**Matching a target formation energy within crystals of three elements**

The question here is which of 11 crystals of three elements has a formation energy of -2.547 eV/atom, within 0.100 eV/atom. We calculate the formation energy for one candidate at a time with SevenNet-0 in SevenNet 0.13.0. We start from the mean nearest-neighbour distance of the candidates, which earlier calculations have already provided.

```
candidate	structure	mean nearest-neighbour distance (Å)
TaW2Mo	P2/m	2.7437
MgTiO3	R-3	1.9156
GaIn2N3	Imm2	2.0467
Na8HfO6	R-3	2.2461
TiSiO4	C222_1	1.6912
Ga2InAs3	P3m1	2.5191
MgZnO2	I4_1/amd	2.1263
TaMoC2	P-3m1	2.2430
MnFe2Si	Heusler	2.4187
Zn3Te2Se	Imm2	2.5612
TlCuO2	P6_3/mmc	1.9464
```

In earlier results for crystals of three elements, the crystals with a higher formation energy were mostly the ones with a larger mean nearest-neighbour distance, so we use the mean nearest-neighbour distance to guide the search. The first candidate is MgTiO3, and its formation energy comes out as -2.999 eV/atom. Since that falls short, we go for a larger mean nearest-neighbour distance. GaIn2N3, with a mean nearest-neighbour distance of 2.0467 Å, gives -0.103 eV/atom. From the last two results, a straight line suggests a mean nearest-neighbour distance of about 1.9361 Å. Among the remaining crystals, TlCuO2 with 1.9464 Å is closest. It gives -0.614 eV/atom. The search ends here. From the numbers so far and the rule guiding the search, the crystal we want needs a mean nearest-neighbour distance somewhere between 1.9156 Å and 1.9464 Å. None of the candidates still untested falls in that range, so we are stopping. The best we saw was MgTiO3, with -2.999 eV/atom.